We have 11 crystals that contain aluminium. We want one whose formation energy is −0.9642 eV/atom, give or take 0.0300 eV/atom. The formation energy comes from PET-OMat-S calculations in UPET 0.3.1, one crystal after another. Each candidate's mean nearest-neighbour distance has been calculated before. The values are listed below.

\begin{tabular}{lrr}
\hline
candidate & structure & mean nearest-neighbour distance (Å) \\
\hline
Al2CuRh & P4/mmm & 2.5939 \\
AlCu3 & P4/mmm & 2.5988 \\
Al2In2AsP3 & P3m1 & 2.4727 \\
AlGaIn2SbAs3 & Pmm2 & 2.5789 \\
Al3NiCuRh & P4mm & 2.5474 \\
AlGa5SbAs5 & P3m1 & 2.5082 \\
Zr3AlN & Pm-3m & 2.4133 \\
Al4PN3 & P-43m & 2.0046 \\
Al4Cu & I4/mmm & 2.6966 \\
AlGaAg2S4 & P3m1 & 2.4478 \\
TiAl2Pt & Heusler & 2.7024 \\
\hline
\end{tabular}

For crystals that contain aluminium, a larger mean nearest-neighbour distance mostly means a higher formation energy. We use this to choose the next candidate.

The first candidate is Al2In2AsP3. Its formation energy comes out at −0.3708 eV/atom. This is too high. So the next crystal should have a smaller mean nearest-neighbour distance. We take Al4PN3, with mean nearest-neighbour distance 2.0046 Å. It gives −0.9699 eV/atom. That matches the target. The search stops here.